Among 14 films that contain sodium, we look for one whose ionisation energy equals 5.06 eV within 0.10 eV. The unnamed code calculates the ionisation energy at the r2SCAN level for one candidate at a time.

We already know the band gap of each candidate from earlier calculations, listed here.

```
candidate           crystal structure                     film  band gap (eV)
K3Na2Cl5(110)                       –  11 Å, Na at the surface           4.68
Na3VO4(100)                     I-42m                   12.5 Å           2.97
KNaSe(110)               half-Heusler                   12.9 Å           2.29
NaHO(010)                      P2_1/m                   11.8 Å           3.24
NaCrS2(11-20)                    R-3m                    7.1 Å           0.58
NaLi2Sc3N3Cl3(010)                 Cm                    5.0 Å           2.50
NaLiCl2(11-20)                   R-3m                    7.5 Å           5.59
NaTaO3(11-20)                     R3c                    8.2 Å           3.40
K2Na3Cl5(100)                  I4/mmm                    4.2 Å           5.34
Na2Be2O3(001)                  P2_1/c                   12.3 Å           3.66
Na2LiRh3O6(010)                  C2/m                    9.4 Å           0.18
Na5LiC6(010)                     Imm2                   18.2 Å           3.63
NaCdSb(010)                      Pnma                    7.1 Å           0.74
NaBiS2(11-20)                    R-3m                    4.0 Å           2.65
```

Earlier results show a trend within films that contain sodium. A larger band gap mostly comes with a higher ionisation energy, which points to the next candidate. We start with NaTaO3(11-20), which gives 6.83 eV. Too high. The next choice is NaCdSb(010), with a smaller band gap of 0.74 eV, and it returns 4.28 eV. The value undershoots, so we select NaLi2Sc3N3Cl3(010), whose band gap of 2.50 eV is larger. This gives 5.00 eV. That value meets the target, which identifies this crystal and ends the search.